C (diamond): finding the biaxial strain in the (001) plane for a given strain normal to the plane

The task is to find the biaxial strain in the (001) plane at which C (diamond) has a strain normal to the plane of 0.538 %, within 0.050 %. The runs use PBE+D3(BJ) in SIESTA 5.4.2. The set of possible settings is fixed. It consists of -2, -1, +1 and +2 %.

The first run is at +2 %. It gives -0.483 %. Because a crystal that is stretched in a plane usually gets thinner across it and the current value is too low, the next setting to try is +1 %. This yields -0.235 %. By a linear estimate the target lies near -2.1 %. The nearest setting available is -2 %. Result: 0.505 %. The tolerance is met. The search stops here.